This page tracks a search for the pressure that brings the lattice parameter b of Zr2CrMo5N8 (P2/m) to 2.883 Å within 0.002 Å, with each run done in VASP at the r2SCAN level. The calculations can only be carried out at 0, 3, 6 and 9 GPa, so the answer has to come from among these settings.

At 6 GPa, the first calculation yields 2.894 Å. Our current value is too high. Physics points the way here: pressure usually shortens the lattice parameters. Following that, we moved to 9 GPa and obtained 2.884 Å. This lies within the tolerance of the target, so the search ends here, after two runs.